Using PBE+U in SIESTA, the band gap of 9 crystals that contain silicon is calculated one candidate at a time until one lies within 0.080 eV of 4.101 eV. For each candidate, the mean nearest-neighbour distance from earlier calculations is given in the table.

| candidate | mean nearest-neighbour distance (Å) |
|---|---|
| ZrSiO4 (F-43m) | 1.6978 |
| TiSiO4 (F-43m) | 1.6727 |
| TiSi2SnO8 (Immm) | 1.8555 |
| TiSiO4 (C2) | 1.7235 |
| SiO2 (P3_121) | 1.6388 |
| ZrSi3O8 (P3m1) | 1.6554 |
| SiCO4 (I-4) | 1.4443 |
| CaZnSi2O6 (C2/c) | 1.7537 |
| Si2GeO6 (C2) | 1.6606 |

Since earlier results for crystals that contain silicon mostly pair a larger mean nearest-neighbour distance with a smaller band gap, the candidates are chosen accordingly. The first candidate is TiSi2SnO8, with a band gap of 2.042 eV. The result falls short of the target. The next candidate therefore has a smaller mean nearest-neighbour distance: ZrSiO4 (1.6978 Å), which gives 5.258 eV. A linear estimate from the last two results places the target near a mean nearest-neighbour distance of 1.7545 Å. The closest remaining candidate is CaZnSi2O6, at 1.7537 Å, with 4.128 eV. With a result inside the tolerance, this is the crystal sought, found after three runs.